Calculations with CHGNet 0.3.0 in the chgnet package are used to find the biaxial strain in the (111) plane at which Ba4Bi3 (I-43d) has a volume per atom of 45.14 Å³, to within 0.04 Å³. At settings other than -1.5, -0.75, 0, +0.75 and +1.5 %, no runs could be done.

The first run, at +0.75 %, gives 45.33 Å³. Up to this point the value was too high. It is known that stretching a crystal usually gives it more volume, so the search moved to 0 % and obtained 45.11 Å³. This is within the tolerance, so the search ended after two runs. An interpolation between the runs gives about +0.102 % as the setting for exactly 45.14 Å³.